Which of 9 crystals of three elements has a volume per atom of 24.894 Å³, within 0.500 Å³? To find out, I calculated the volume per atom of the candidates one at a time with PBE in the unnamed plane-wave code.

The known values of mean atomic mass for the candidates are these:

| candidate | mean atomic mass (u) |
|---|---|
| Co2PtSi6 (Immm) | 53 |
| Si3Ge2C (P3m1) | 40 |
| SnPbCl4 (Pmn2_1) | 78 |
| CsSnF3 (cubic perovskite) | 62 |
| NbMo3N4 (C2/m) | 55 |
| MnZn4Se5 (R3m) | 71 |
| SrNbO3 (cubic perovskite) | 46 |
| Mg5ZnAl2 (Amm2) | 30 |
| Al2GaAs3 (Imm2) | 58 |

To choose the next candidate, I relied on earlier results for crystals of three elements: those with a higher mean atomic mass mostly show a larger volume per atom. I began with NbMo3N4, whose volume per atom came out as 10.268 Å³. As the value was too low, I moved to SnPbCl4, whose mean atomic mass of 78 u is higher. It gave 28.754 Å³. The last two results, taken on a straight line, point to a mean atomic mass of about 73 u. With 71 u, MnZn4Se5 comes nearest of the remaining candidates, and its result was 23.983 Å³. I regret that the search ended without finding a crystal that meets the requirement. By the rule that guided it and by the results obtained, the mean atomic mass of the wanted crystal should fall between 71 u and 78 u. No untried candidate lies in that interval. Of all the crystals computed, MnZn4Se5 came closest, with 23.983 Å³.